The task for Co (hcp) is to find the share of Co replaced by Au that brings its lattice parameter a to 2.4724 Å, within 0.0020 Å, using PBEsol calculations in VASP 6.6.1. Of all possible settings, only 0, 2.78, 4.17 and 6.25 % can be used in a run.

A first run is made at 4.17 % and gives 2.4763 Å. That is too high, and one run does not show which way to move, so a second run goes at 2.78 %. It gives 2.4716 Å. This meets the tolerance. Search finished.